This memo sets out a search among 13 crystals that contain copper for a formation energy of -0.17 eV/atom within 0.02 eV/atom, calculating one candidate at a time with PBEsol in VASP.

The mean nearest-neighbour distance of each candidate is known from earlier calculations and is listed below.

```
candidate	structure	mean nearest-neighbour distance (Å)
Al3Cu4	I4/mmm	2.5133
NiCu2Sn	Amm2	2.5640
CoNi2Cu	C2/m	2.4480
NiCu4Au3Sn4	Amm2	2.5948
ZrCu2N2	P-3m1	2.1146
Zn4NiCu3	I4/mmm	2.5473
Nb2CuAg	P4mm	2.7258
Cu2AuSn	Cmcm	2.6848
GdCu5	P6/mmm	2.5433
CuBiTe2	R3m	2.6832
CoCu	P-3m1	2.4299
Ni2CuSn3	R-3c	2.5311
YCuSO	P-6m2	2.1374
```

Past results for crystals that contain copper suggest that a larger mean nearest-neighbour distance mostly means a higher formation energy, and this is used to guide the search. The first candidate is CuBiTe2, with a formation energy of 0.06 eV/atom. The value exceeds the target. We therefore moved to NiCu4Au3Sn4, whose mean nearest-neighbour distance is smaller at 2.5948 Å, and obtained -0.12 eV/atom. The last two results, joined by a straight line, point to a mean nearest-neighbour distance of about 2.5702 Å. NiCu2Sn, with 2.5640 Å, is the closest remaining candidate and gives -0.10 eV/atom. Contrary to the rule of thumb, NiCu2Sn took the value further from the target, which shows that more than the mean nearest-neighbour distance is involved. Since the value is too high, the search moves to a smaller mean nearest-neighbour distance and takes Ni2CuSn3 (2.5311 Å), which yields -0.23 eV/atom. Next comes Zn4NiCu3, chosen for its larger mean nearest-neighbour distance of 2.5473 Å because the last result was too low, and it yields -0.14 eV/atom. Being too high, this points towards a smaller mean nearest-neighbour distance. The candidate GdCu5, with a mean nearest-neighbour distance of 2.5433 Å, gives -0.17 eV/atom. This crystal fits the target, and the search stops here.